Which share of P replaced by Sb brings BP (zinc blende) to the target maximum zone-centre vibration frequency?

We want the share of P replaced by Sb that brings the maximum zone-centre vibration frequency of BP (zinc blende) to 665.2 cm⁻¹, allowing 9.0 cm⁻¹ either way. Calculations with PBEsol in VASP settle this. The workflow supports runs at 0, 25, 50, 75 and 100 % and at no other settings.

To begin with, we calculate at 50 % and get 723.4 cm⁻¹. This is above the target, and one point is not enough to show which way to move. A second run at 0 % gives 810.1 cm⁻¹. Drawing a straight line through the last two results puts the target at about 84 %. We run at 75 %, the closest setting available, and get 666.4 cm⁻¹. This is close enough to the target of 665.2 cm⁻¹, and the search ends after three runs.